Out of 11 crystals that contain scandium, we want the one with a maximum zone-centre phonon frequency without LO shift of 823.0 cm⁻¹ within 20.0 cm⁻¹. The maximum zone-centre phonon frequency without LO shift comes from PBEsol calculations in the unnamed code, done candidate by candidate.

From earlier calculations we already know the volume per atom of every candidate. Here they are:

| candidate | structure | volume per atom (Å³) |
|---|---|---|
| Sc2BN3 | P4/mmm | 10.12 |
| Sc6InN7 | C2/m | 11.35 |
| La2ScInO6 | P2_1/c | 13.48 |
| Sc3Al3Ga2Pt | P-62m | 17.34 |
| ScAl3O6 | R-3 | 9.82 |
| ScNbSn2O6 | P4/mmm | 13.10 |
| ScPtSb | half-Heusler | 20.95 |
| ScAl2InO6 | Cm | 10.62 |
| Sc4AlN5 | R-3m | 10.58 |
| LuScV2O8 | I-4m2 | 12.12 |
| Sc3ZnO | Pm-3m | 16.03 |

A useful guide for crystals that contain scandium: in earlier results, a larger volume per atom mostly came with a lower maximum zone-centre phonon frequency without LO shift. We choose candidates with this in mind. Our first calculation is for LuScV2O8: 924.4 cm⁻¹. Too high. The next candidate is La2ScInO6, with a larger volume per atom of 13.48 Å³, and it gives 628.5 cm⁻¹. A linear estimate from the last two results points to a volume per atom of about 12.59 Å³. The closest remaining candidate is ScNbSn2O6, at 13.10 Å³. It gives 749.0 cm⁻¹. No crystal was found in this search. The rule we followed, read together with the values calculated so far, puts the volume per atom of the wanted crystal between 12.12 Å³ and 13.10 Å³. We have no untried candidate in that interval, so the search stops. Of everything computed, ScNbSn2O6 came nearest, with 749.0 cm⁻¹.